The aim is to find which of 12 films that contain silicon has an electron affinity of 3.480 eV, within 0.070 eV. The electron affinity is calculated for one candidate at a time with PBEsol in Quantum ESPRESSO.

Earlier calculations give the following values of band gap for the candidates.

| candidate | crystal structure | film | band gap (eV) |
|---|---|---|---|
| SiGeAs2O(010) | Cc | 6.3 Å | 0.87 |
| Si5C(100) | I-4m2 | 3.6 Å, H-capped | 0.83 |
| Si2Ge(010) | Imma | 11.7 Å, H-capped | 0.76 |
| Y2Si2O7(110) | C2/m | 16.1 Å | 4.29 |
| In2Si2O7(110) | C2/m | 5.2 Å | 2.14 |
| SiGeO4(010) | Pc | 5.1 Å | 4.23 |
| Si2GeC(100) | Pmn2_1 | 8.5 Å | 0.33 |
| MgSiO3(100) | C2/m | 10.3 Å | 3.23 |
| SiGeSn2(11-20) | R3m | 6.4 Å, H-capped | 1.10 |
| Si3Ge(010) | Pmn2_1 | 7.8 Å, H-capped | 1.09 |
| CdSiAs2(11-20) | R3m | 8.2 Å | 0.32 |
| Si2Ge2Cl(010) | – | 13 Å, H-capped, Cl at the surface | 0.25 |

The next candidate was chosen using a trend from earlier results for films that contain silicon: a larger band gap mostly goes with a smaller electron affinity.

We start with Si3Ge(010), which gives an electron affinity of 3.625 eV.

The result is above the target, so we choose a crystal with a larger band gap, namely SiGeSn2(11-20) (1.10 eV). It gives 3.532 eV.

This crystal is therefore the one the search was looking for.